Among 11 crystals that contain nitrogen, we looked for a crystal with a band gap of 1.9 eV, within 0.2 eV. Each candidate was calculated separately with G0W0@PBE in VASP 6.6.1. All structures used here had first been relaxed with r2SCAN. Before the search, the mean atomic mass of every candidate was already known. The values are listed here.

```
candidate,structure,mean atomic mass (u)
SnCN2,R-3m,40
YScAlGaN4,Pm,36
AlB2PN2,P3m1,18
HfN,zinc blende,96
YAlN2,P3m1,36
NbN,I4_1md,53
BaTaNO2,P4/mmm,73
ScAlN2,P4/mmm,25
AlGaB2N4,Cm,22
Sr2H3NO6,P-62m,24
ScAlN2,R3m,25
```

Among crystals that contain nitrogen, earlier results indicated that the band gap was mostly smaller where the mean atomic mass was higher. The search was guided by this.

The search began with BaTaNO2. Its band gap was calculated as 0.9 eV. That was too low, so a crystal with a lower mean atomic mass came next: SnCN2, whose mean atomic mass was 40 u. It gave 0.9 eV. With the result too low, we chose ScAlN2 (P4/mmm), whose mean atomic mass of 25 u was lower. Its calculation gave 1.8 eV. With this result close enough to 1.9 eV, the search among the crystals was complete.